Using r2SCAN in the unnamed plane-wave code, the density of 15 crystals that contain vanadium is calculated one at a time until one comes to 2.3 g/cm³, within 0.2 g/cm³. Below, each candidate is listed with its mean atomic mass, which was known beforehand.

| candidate | mean atomic mass (u) |
|---|---|
| V3W (P4/mmm) | 84 |
| V3Mo (P4/mmm) | 62 |
| Nb2V2CN3 (P3m1) | 43 |
| TiTaV2Ge2 (P4mm) | 79 |
| V4C3O (R-3m) | 32 |
| ZrTi2VN4 (C2/m) | 37 |
| NbVN2 (Pmm2) | 43 |
| Nb2VCN2 (I4/mmm) | 46 |
| TaNbV2C4 (P4/mmm) | 53 |
| V2CrRh5 (Amm2) | 84 |
| V3Ni (Pm-3n) | 53 |
| TaVRuW (F-43m) | 129 |
| K3VO4 (I-42m) | 29 |
| NbVN2 (P-6m2) | 43 |
| NbV5Ni2 (P-4m2) | 58 |

What helps here is that, for crystals that contain vanadium, earlier results show a higher mean atomic mass mostly going with a higher density. I picked candidates on that basis. The first calculation, for ZrTi2VN4, gave 6.0 g/cm³. The value is too high, so the next choice was K3VO4, whose mean atomic mass is lower at 29 u. It came out at 2.4 g/cm³. Since that is close enough to 2.3 g/cm³, this crystal is the one the search was meant to find, and the search ends after two runs.